The density of ZnCd3Te4 (Amm2) should come to 5.806 g/cm³, within 0.009 g/cm³. I searched for the share of Te replaced by Se that does this, using Stillinger-Weber in LAMMPS. The calculations can only be done at 0, 25, 50, 75 and 100 %, so those are the values to pick from.

First I tried 50 %. The result was 5.775 g/cm³. The value was too low. With one point I didn't know the direction, so I tried 75 %. That gave 5.710 g/cm³. The result moved the wrong way. So the next run was at 25 %, on the other side. It gave 5.807 g/cm³. This lies within the tolerance of the target. The search took three runs. Interpolating between runs, exactly 5.806 g/cm³ would be reached at about 25.8 %.